A wanted maximum zone-centre phonon frequency without LO shift among crystals that contain cadmium

Which of 8 crystals that contain cadmium has a maximum zone-centre phonon frequency without LO shift of 334 cm⁻¹, within 5 cm⁻¹? We calculate the maximum zone-centre phonon frequency without LO shift with PBE in Quantum ESPRESSO, one candidate at a time. The following list shows the mean atomic mass, known for all candidates.

```
candidate,mean atomic mass (u)
ZrCdN2 (R-3m),58
Sr3CdF8 (Pm-3m),44
CdO (rock salt),64
Mg2ZnCdS4 (I-42m),44
Mg2CdAs2 (P-3m1),62
MgCdTe2 (P-4m2),98
MgZn2CdSe4 (P-42m),73
CaCd2As2 (P-3m1),83
```

In crystals that contain cadmium, a higher mean atomic mass usually comes with a lower maximum zone-centre phonon frequency without LO shift, according to earlier results. The search relies on this.

For CdO, the first candidate, the calculation gives 229 cm⁻¹. The result stays under the target. The next candidate, Mg2ZnCdS4, has a lower mean atomic mass (44 u) and gives 332 cm⁻¹. This crystal is the one the search looks for, and the search ends after two runs.